The aim is to find the biaxial strain in the (0001) plane at which the volume per atom of Hf3Al4C6 (R-3m) reaches 11.498 Å³, within 0.020 Å³. Calculations with PBEsol in the unnamed plane-wave code are used to answer this. Calculations are available only at the settings -2.25, -1.5, -0.75 and 0 %.

The initial run is made at 0 % and gives 11.774 Å³. The value so far is too high. Since stretching a crystal usually gives it more volume, the next run used −0.75 %, which gave 11.637 Å³. A straight line fitted to the previous two runs crosses the target at about −1.51 %. The next calculation uses the closest available setting, −1.5 %, and yields 11.500 Å³. This meets the target of 11.498 Å³ within the tolerance, and the search concludes after three runs.

All of the runs described so far are collected in the following table in the order in which they were made.

| strain (%) | volume per atom (Å³) |
|---|---|
| 0 | 11.774 |
| −0.75 | 11.637 |
| −1.5 | 11.500 |